Using LDA in VASP, we look for the biaxial strain in the (010) plane at which the density of Si3GeSnC3 (Pm) comes to 4.760 g/cm³, with a tolerance of 0.010 g/cm³. Our runs are limited to the settings -2.4, -1.6, -0.8 and 0 %.

The search starts at 0 %, where the result is 4.740 g/cm³. So far the result is too low. We know that stretching a crystal usually lowers its density. This points to −1.6 %, which yields 4.844 g/cm³. Because one result at −1.6 % and one at 0 % enclose the target, we place the next run at −0.8 %, between them, which gives 4.791 g/cm³. The search ends here without a setting that works. Between −0.8 % and 0 % the result crosses 4.760 g/cm³, but both values fall outside the tolerance. Of the two, 0 % comes closest with 4.740 g/cm³. A straight line between them hits the target at roughly −0.31 %.